Determination of the biaxial strain in the (001) plane that yields a prescribed strain normal to the plane in ZrCu (Cm)

The aim is a strain normal to the plane of −0.66 % for ZrCu (Cm), with a tolerance of 0.10 %. The required biaxial strain in the (001) plane is located by a series of PBEsol calculations in GPAW 26.7.0. The settings considered here are restricted to -1, -0.5, +0.5 and +1 %.

The search is begun at −1 %, where 1.28 % is found.

It is known that a crystal that is stretched in a plane usually gets thinner across it. With the current value too high, the calculation was therefore repeated at +0.5 %, which yielded −0.69 %.

This lies within the tolerance, and the search was concluded after two runs.